The target is a maximum atomic spin moment of 2.916 μB for CsFeS2 (Immm), within 0.010 μB. We calculate with PBE in SIESTA to locate the biaxial strain in the (001) plane that gives it. Runs are available at -3, -1.5, 0, +1.5 and +3 % and at no other setting.

At 0 %, the first calculation yields 2.970 μB. This is too high, and one run does not show which way to go, so we try +3 % next. It gives 3.080 μB. From the last two runs, a linear estimate puts the target at about -1.5 %. The run at -1.5 %, the nearest available setting, returns 2.911 μB. That meets the target of 2.916 μB within the tolerance, and the search stops after three runs.

The table that follows summarizes the runs above, ordered as we make them.

```
strain (%),max. spin moment of an atom (μB)
0,2.970
3,3.080
-1.5,2.911
```